Search over share of Ga replaced by In for AgGaS2 (I-42d). Goal: lattice parameter a 5.7911 Å ± 0.0020 Å. Each run uses r2SCAN in the unnamed code. The available settings are limited to 0, 6.25, 10 and 25 %.

Starting at 10 %, the calculation gives 5.7672 Å.

This is below the target. To find which way to go, a second run follows at 6.25 %. It gives 5.7646 Å.

Wrong direction. The next run, at 25 %, gives 5.7901 Å.

The target was 5.7911 Å. This result is within tolerance, and the search stops here.